We determine, with r2SCAN in VASP, the biaxial strain in the (001) plane at which Zr2HfTiN4 (Pmm2) attains a strain normal to the plane of -0.463 % to within 0.100 %. The accessible settings are restricted to -2, -1, +1 and +2 %.

The run at -1 % returns 0.545 %. The value is too high. Since a crystal that is stretched in a plane usually gets thinner across it, the next setting is +1 %, which gives -0.530 %. The result lies within tolerance, so the search stops after two runs.